Locating a wanted band gap among crystals that contain boron

This entry searches 14 crystals that contain boron for a band gap of 3.131 eV within 0.300 eV, calculating one candidate at a time by HSE06@PBE in GPAW. Before these calculations I relaxed the crystal structures with a different method, PBEsol.

The mean atomic mass of each candidate is already known and is listed below.

| candidate | structure | mean atomic mass (u) |
|---|---|---|
| B3BiO6 | C2 | 33.74 |
| Y2GaBN4 | P3m1 | 39.30 |
| Al2InB5N8 | I-4m2 | 20.93 |
| AlIn2B3N6 | P31m | 31.09 |
| YInB2N4 | P2/m | 35.17 |
| Al4BSb5 | Imm2 | 72.75 |
| AlBO3 | R-3c | 17.16 |
| NbBO4 | I4_1/amd | 27.95 |
| AlGaIn5BP8 | Pm | 58.09 |
| AlGaBP3 | P3m1 | 33.41 |
| LiBeBO3 | P-1 | 12.46 |
| B2SbP | R3m | 43.59 |
| GaBN2 | P3m1 | 27.14 |
| BNO4 | I-4 | 14.80 |

Earlier results for crystals that contain boron show that those with a higher mean atomic mass mostly have a smaller band gap, and I use this to guide the choice. I start with B3BiO6 and obtain 5.280 eV. Too high. I therefore pick B2SbP, whose mean atomic mass is higher at 43.59 u, and obtain 0.942 eV. Drawing a straight line through the two latest results, I expect the target at a mean atomic mass of roughly 38.62 u. Among those left, Y2GaBN4, at 39.30 u, is nearest, and I obtain 1.655 eV. Since the result lies below the target, I choose a candidate with a lower mean atomic mass. It is YInB2N4 (35.17 u), and the result is 3.226 eV. The search is complete after four runs, since this is the crystal sought.